In this example we wanted to know at which shear strain between [001] and [100] the minimum direct gap of SrSi6N8 (Imm2) reached 3.32 eV, within 0.01 eV. We answered this with PBEsol calculations in VASP. We restricted ourselves to 0, +1.5, +3 and +4.5 %, because no calculations could be carried out at any other setting.

The first run, at 0 %, gave 3.50 eV. We had started at one end of the range, and the result there was already too high. Because no setting lay further out on that side, the search could only continue in the other direction. The next run used +1.5 % and returned 3.49 eV. The last step went the right way but not far enough. We moved further, to +4.5 %, and got 3.32 eV. That result fell within the tolerance of the target, and we ended the search after three runs.